Target: a minimum optical phonon frequency of 46 cm⁻¹, within 5 cm⁻¹. Candidates: 12 crystals of space group R3. I calculate them one by one with PET-OMat-S+D3(BJ), in UPET 0.3.1. The mean atomic mass is known in advance for all candidates:

```
candidate,mean atomic mass (u)
Zr3SeS5,57
Si3C3N8,17
TiPbI6,127
BaHfFe2O6,52
AlGa4InAs6,73
Ge3Sn3N8,49
In8As7P,92
TiPbCl6,58
AlGa4InSb6,96
Li2WSnO6,41
AlGa4InN6,42
TiPbBr6,92
```

Among crystals of space group R3, a higher mean atomic mass has mostly gone with a lower minimum optical phonon frequency in earlier results. This guides my choice.

1. First candidate: AlGa4InN6. Result: 126 cm⁻¹.
2. The result is above the target, so the next pick has a higher mean atomic mass. That is In8As7P, with 92 u, and it gives 46 cm⁻¹.

So this is the one, and I stop here.